**Determination of the biaxial strain in the (110) plane at which ScGa3N4 (Pm-3m) reaches a target maximum zone-centre phonon frequency without LO shift**

Objective: find the biaxial strain in the (110) plane at which the maximum zone-centre phonon frequency without LO shift of ScGa3N4 (Pm-3m) reaches 398.0 cm⁻¹ within 0.9 cm⁻¹. Each run is a GFN1-xTB calculation in tblite. Runs are available only at the following settings: 0, +0.5, +1 and +1.5 %.

Starting at 0 %, the result is 416.6 cm⁻¹. First run: boundary setting, value too high. Consequently only one direction is open. The next run, with +0.5 %, returns 410.5 cm⁻¹. Assuming a linear dependence between the last two runs gives +1.52 %. The closest setting available, +1.5 %, yields 397.9 cm⁻¹. The result agrees with the target of 398.0 cm⁻¹ within the tolerance. The search is complete after three runs.

Each run described above appears below, ordered by time of execution.

| strain (%) | max. phonon at Γ, no LO shift (cm⁻¹) |
|---|---|
| 0 | 416.6 |
| 0.5 | 410.5 |
| 1.5 | 397.9 |